**Finding the strain along [001] under uniaxial stress that gives Sb2Se3 (Pnma) a set minimum direct gap**

The strain along [001] under uniaxial stress is sought at which the minimum direct gap of Sb2Se3 (Pnma) comes to 1.407 eV (tolerance 0.010 eV). Method: HSE06+D3 in VASP 6.6.1. Runs can be made at -2, -1, 0, +1 and +2 % only.

The run at -2 % comes out at 1.335 eV.

Since the first run, at an end setting, already gave a value that is too low, only one side is left. Next: -1 %, giving 1.405 eV.

This is within the tolerance of the target, so the search ends.